This search covers 10 crystals that contain antimony. It seeks a longitudinal speed of sound of 2.963 km/s (tolerance 0.080 km/s) and calculates it with PET-OMat-S+D3(BJ) in UPET for one candidate at a time. The mean atomic mass of each candidate is already known:

<table>
<tr><th>candidate</th><th>mean atomic mass (u)</th></tr>
<tr><td>AlGaInSb2As (Pm)</td><td>88</td></tr>
<tr><td>In4SbP3 (P-43m)</td><td>84</td></tr>
<tr><td>Cs5Sr2Bi2Sb (I4mm)</td><td>138</td></tr>
<tr><td>Bi3SbTe5Se (Cm)</td><td>147</td></tr>
<tr><td>TaNbSb2 (P1)</td><td>129</td></tr>
<tr><td>BiSbTe2Se (Cm)</td><td>133</td></tr>
<tr><td>TaNbSb2 (Cc)</td><td>129</td></tr>
<tr><td>Ga4In2Sb3As3 (P3m1)</td><td>92</td></tr>
<tr><td>GaIn2SbAs2 (Cm)</td><td>95</td></tr>
<tr><td>Al4GaInSb2As4 (Cm)</td><td>70</td></tr>
</table>

Earlier results for crystals that contain antimony show that those with a higher mean atomic mass mostly have a lower longitudinal speed of sound. This guides the choice here.

First: TaNbSb2 (Cc), with a longitudinal speed of sound of 4.718 km/s. That is too high, so a crystal with a higher mean atomic mass is next: Bi3SbTe5Se, at 147 u. It gives 2.835 km/s. On a straight line through the last two points, the target lies near a mean atomic mass of 146 u. Cs5Sr2Bi2Sb (138 u) is nearest and yields 2.343 km/s. The result for Cs5Sr2Bi2Sb moved away from the target, against the rule of thumb. Mean atomic mass is not all that counts. The search goes on. To bring the value up, BiSbTe2Se follows, whose mean atomic mass of 133 u is lower. Result: 2.943 km/s. This is the crystal the search was for, and no further candidate is checked.